At which pressure does the mean nearest-neighbour distance of TaNbAsP (Imm2) reach 2.564 Å, within 0.002 Å? To answer this, we ran PBE calculations in Quantum ESPRESSO. We only have calculations at 0, 2.5, 5, 7.5 and 10 GPa, so those are the settings to choose from.

At 2.5 GPa, the first result is 2.552 Å.

The value so far is too low. Since pressure usually brings the atoms closer together, the next setting to try is 0 GPa, which gives 2.563 Å. It is within the tolerance, so the search is done after two runs.